We searched 10 crystals that contain cadmium for one with a longitudinal speed of sound of 4.24 km/s, within 0.05 km/s, computing the longitudinal speed of sound of each candidate in turn with PBE+D3 in SIESTA. For each candidate the mean atomic mass was known beforehand, as the table shows.

```
candidate           mean atomic mass (u)
ZnCdSeS (P3m1)                     72.21
Zn3CdO4 (P3m1)                     46.57
Cd4TeSe3 (P-43m)                  101.77
Ga2CdSe4 (I-4)                     81.11
CdSe (wurtzite)                    95.69
Na6CdBr8 (Fm-3m)                   59.31
CdHgS2 (P-4m2)                     94.28
Cd2SeS (R3m)                       83.96
Ga2CdS4 (I-4)                      54.30
CdTe (zinc blende)                120.00
```

Earlier results for crystals that contain cadmium show that those with a higher mean atomic mass mostly have a lower longitudinal speed of sound, which guides the choice among these candidates. Starting with CdSe, we obtain 3.47 km/s. The value is below the target, and the next candidate therefore has a lower mean atomic mass. For Na6CdBr8, with 59.31 u, the result is 3.01 km/s. Against the rule of thumb, Na6CdBr8 took the value further from the target, which shows that the mean atomic mass alone does not decide the outcome. The search went on. Since the result is too low, we chose Zn3CdO4, whose mean atomic mass is lower at 46.57 u, and obtained 5.12 km/s. A straight line through the last two results puts the target at a mean atomic mass of about 51.88 u. Of the remaining candidates, Ga2CdS4 (54.30 u) comes nearest, and it gives 4.25 km/s. With this the target of 4.24 km/s is met within the tolerance, and this crystal is the answer.